Among 9 crystals of space group I-4m2, we seek one whose maximum zone-centre phonon frequency without LO shift equals 369 cm⁻¹ within 10 cm⁻¹. The maximum zone-centre phonon frequency without LO shift is computed with PBEsol+D3(BJ) in SIESTA 5.4.2, for a single candidate per run. For each candidate, the volume per atom is known from previous calculations, as listed here.

| candidate | volume per atom (Å³) |
|---|---|
| Al5As2P3 | 21.17 |
| In3Sb2As | 31.88 |
| Zn2HgTe2Se | 28.01 |
| Ga3Sb2As | 26.21 |
| Zn5Te2S3 | 22.41 |
| Mg4CdSe3S2 | 24.89 |
| Al2InN3 | 11.87 |
| Al3Sb2As | 26.62 |
| AlGa2SbAs2 | 24.42 |

Previous results for crystals of space group I-4m2 suggest a rule we can use here: a larger volume per atom mostly comes with a lower maximum zone-centre phonon frequency without LO shift. We pick candidates accordingly.

We start with Zn2HgTe2Se and obtain a maximum zone-centre phonon frequency without LO shift of 212 cm⁻¹. Too low. The next candidate should have a smaller volume per atom, so we take Al5As2P3, whose volume per atom is 21.17 Å³. Result: 466 cm⁻¹. The last two results, on a straight line, point to a volume per atom of roughly 23.78 Å³. Among those left, AlGa2SbAs2 is closest (24.42 Å³). Result: 367 cm⁻¹. This crystal is therefore the one we were looking for, and the search ends after three runs.